**Control of minimum direct gap in Li2TaNbO6 (R-3) by strain along [1-100] under uniaxial stress**

The task is to determine the strain along [1-100] under uniaxial stress at which the minimum direct gap of Li2TaNbO6 (R-3) reaches 2.926 eV, within 0.004 eV. This is addressed by calculations with PBE in Quantum ESPRESSO 7.5. Only the following settings can be evaluated: 0, +0.8, +1.6 and +2.4 %.

A first calculation at +0.8 % yields 2.955 eV. This is above the target. As a single run does not show in which direction to move, a second run is made at 0 %. It gives 2.978 eV. The linear estimate based on the last two runs is approximately +1.81 %. The closest setting that can be used is +1.6 %, and it yields 2.927 eV. The result is close enough to the target, and the search stops after three runs.